Biaxial strain in the (001) plane as a route to a target Fermi velocity in NiRu3 (Pmm2)

Calculations with LAK in VASP serve to find the biaxial strain in the (001) plane that brings the Fermi velocity of NiRu3 (Pmm2) to 3.36 ×10⁵ m/s, to within 0.01 ×10⁵ m/s. Calculations are available only at -1.5, -0.75, 0, +0.75 and +1.5 %, so the answer must be chosen from these settings.

The search begins at +0.75 % with a value of 3.49 ×10⁵ m/s. With the value above the target and no slope available from one run, a second run is made at +1.5 %, giving 3.50 ×10⁵ m/s. With the previous step leading away from the target, a run on the opposite side at 0 % gives 3.46 ×10⁵ m/s. The last step went the right way but not far enough, so the next run goes further, to −0.75 %. It gives 3.42 ×10⁵ m/s. A straight line through the last two runs reaches the target near −1.88 %. The nearest available setting, −1.5 %, gives 3.36 ×10⁵ m/s. With this result inside the tolerance, the search stops.